The aim here is to find the biaxial strain in the (100) plane at which SrZrAl6O12 (C2) has an effective electron mass of 1.78 mₑ, give or take 0.05 mₑ, using calculations with PBE in Quantum ESPRESSO 7.5. Only certain settings are open to the calculations here, namely -3, -2, -1 and 0 %.

Starting at -2 %, we obtain 2.29 mₑ. So far the value is too high, and with a single run there is no telling which direction helps. At -1 %, the second run gives 2.00 mₑ. On a straight line through the last two points, the target falls at about -0.2 %. The closest setting we can use is 0 %, and it yields 1.78 mₑ. This falls within the tolerance of the target, and the search ends after three runs.